## Finding the biaxial strain in the (10-10) plane at which ZnO (wurtzite) reaches a target band gap

This section seeks the biaxial strain in the (10-10) plane that brings the band gap of ZnO (wurtzite) to 2.294 eV, within 0.005 eV. The calculations are done with HSE06 in Quantum ESPRESSO. Structural relaxation had already been done with r2SCAN, and the calculations use those structures. Within this work, runs are possible at -0.8, 0, +0.8 and +1.6 % and at no other settings.

At 0 %, the first run yields 2.342 eV.

Since the value is too high and one run alone cannot show the direction, a second run follows at +1.6 %, giving 2.245 eV.

A straight line through the last two runs reaches the target at about +0.79 %. The nearest available setting is +0.8 %, and it gives 2.294 eV.

With this value inside the tolerance, the search is complete after three runs.